Among 10 crystals of space group R3, I looked for one with a band gap of 2.781 eV (within 0.200 eV), calculating candidates one by one with r2SCAN in VASP.

The candidates and their known mean atomic masses are as follows.

| candidate | mean atomic mass (u) |
|---|---|
| LuAl2BiO6 | 53.4 |
| Co3RuSi3Ge | 54.3 |
| Co3PtSi4 | 60.5 |
| Si5SnC6 | 27.6 |
| Li2TaBiO6 | 50.0 |
| YAlGaInO6 | 39.6 |
| Hg3SeS2 | 124.1 |
| Al3InO6 | 29.2 |
| Zn3Se2S | 64.4 |
| Li4TaNb3O12 | 34.0 |

For crystals of space group R3, previous results indicate that the mean atomic mass and the band gap tend to move in opposite directions: where the mean atomic mass is higher, the band gap is mostly smaller. This informs the order of candidates.

1. The first candidate is Co3RuSi3Ge, with a calculated band gap of 0.000 eV.
2. The value is too low. Moving to a lower mean atomic mass, the next candidate was Si5SnC6, with 27.6 u, and it gave 2.739 eV.

This crystal is accordingly the one that was being looked for, and no further candidates need to be examined.